Search of crystals of space group Pmm2 that contain selenium by lattice parameter a

The candidates are 9 crystals of space group Pmm2 that contain selenium. The goal is a lattice parameter a of 4.5076 Å, within 0.0300 Å. We calculate the lattice parameter a of one candidate after another, with revTPSS in VASP. The mean atomic mass of each candidate is already known:

```
candidate   mean atomic mass (u)
SrTiSeO2                    49.3
TiPbSeO2                    73.2
HgPbTeSe                   153.6
CdHgTeSe                   129.9
NaLiSb2Se4                  73.7
TiSnSeO2                    55.5
MgHgTeSe                   107.9
TiGeSeO2                    46.3
ZnHgTeSe                   118.1
```

Earlier results for crystals of space group Pmm2 that contain selenium help here. In these, the lattice parameter a is mostly larger when the mean atomic mass is higher. TiPbSeO2 is calculated first. Its lattice parameter a is 3.7660 Å. The value is too low. A higher mean atomic mass should help, so we try HgPbTeSe (153.6 u). It gives 4.5715 Å. The value is too high. A lower mean atomic mass should help, so we try CdHgTeSe (129.9 u). It gives 4.5222 Å. This crystal fits. The search stops here.